### Finding the biaxial strain in the (001) plane that gives ZnCd2S3 (I-4m2) a target volume per atom

At which biaxial strain in the (001) plane does the volume per atom of ZnCd2S3 (I-4m2) reach 23.86 Å³, within 0.05 Å³? Calculations with PBE in GPAW answer this. Calculations are available only at the following settings: -3, -1.5, 0, +1.5 and +3 %.

The search begins at +1.5 %, with a result of 24.08 Å³. So far the result is too high. It is known that stretching a crystal usually gives it more volume. The search therefore continues with -1.5 % and obtains 23.58 Å³. Drawing a straight line through the last two results puts the target near +0.2 %. At the nearest setting, 0 %, the result is 23.84 Å³. That falls within the tolerance, which ends the search. It took three runs in total.